Search over pressure for Mg2ZnCdO4 (R-3m): the minimum direct gap should come to 2.742 eV within 0.020 eV. Calculations: r2SCAN, VASP 6.6.1. The available settings are 0, 5, 10 and 15 GPa, and no runs can be made at other values.

First run at 0 GPa: 2.405 eV. First run at an extreme setting: the value is too low. All remaining settings lie on one side of it. Next is 10 GPa, with a result of 2.648 eV.

From a linear estimate, the target lies at about 13.9 GPa. Running the nearest setting, 15 GPa: 2.753 eV. That is near enough to 2.742 eV, so the search ends after three runs.